Crystals that contain phosphorus screened for volume per atom

Which of 11 crystals that contain phosphorus has a volume per atom of 17.295 Å³ within 0.600 Å³? Candidates are calculated one after the other with r2SCAN in VASP. The mean atomic mass of each candidate is already known and is listed below.

| candidate | structure | mean atomic mass (u) |
|---|---|---|
| LiNi6P4 | P-6m2 | 44 |
| HfNbPC | P4/mmm | 79 |
| In2CdSnAs3P | P1 | 90 |
| In3AsP2 | Imm2 | 80 |
| SrCa2PN | P4/mmm | 43 |
| Ga4SbPN2 | I-42m | 57 |
| VPO5 | C2/c | 23 |
| In3BAs2P2 | Pmm2 | 71 |
| Al2BP3 | P3m1 | 26 |
| AlGa2P3 | P3m1 | 43 |
| AlGaIn3P5 | C222_1 | 60 |

Among crystals that contain phosphorus, a higher mean atomic mass has mostly been found together with a larger volume per atom in earlier results. This trend is used to select candidates.

SrCa2PN is calculated first and gives 22.613 Å³.

Too high. Moving to a lower mean atomic mass, the next run is VPO5 (mean atomic mass 23 u), with a result of 11.177 Å³.

Fitting a straight line to the last two points, the target corresponds to a mean atomic mass near 34 u. Al2BP3, at 26 u, is the nearest candidate left and yields 17.555 Å³.

This is the required crystal. The search is complete after three runs.